For Sr (fcc), we vary the share of Sr replaced by Ca until the density of states near the Fermi level matches 1.247 states/eV per atom within 0.005 states/eV per atom. All runs use PBE in FLEUR. The available settings are limited to 37.5, 62.5, 75 and 100 %.

A first run at 37.5 % gives a value of 1.257 states/eV per atom.

The result at the extreme setting exceeds the target, which leaves settings on a single side. Of these, 75 % is the next to run, and it returns 1.211 states/eV per atom.

Between 37.5 % and 75 %, where the target lies, we try 62.5 % and obtain 1.232 states/eV per atom.

The search ends without a match. The neighbouring settings 37.5 % and 62.5 % bracket the target of 1.247 states/eV per atom, yet both results lie outside the tolerance. 37.5 % comes closest, at 1.257 states/eV per atom, and a straight line between the two results crosses the target near 47 %.

We summarize all of these runs in the table below, listed in the order in which they ran.

| share replaced (%) | DOS within 0.4 eV of the Fermi level (states/eV per atom) |
|---|---|
| 37.5 | 1.257 |
| 75 | 1.211 |
| 62.5 | 1.232 |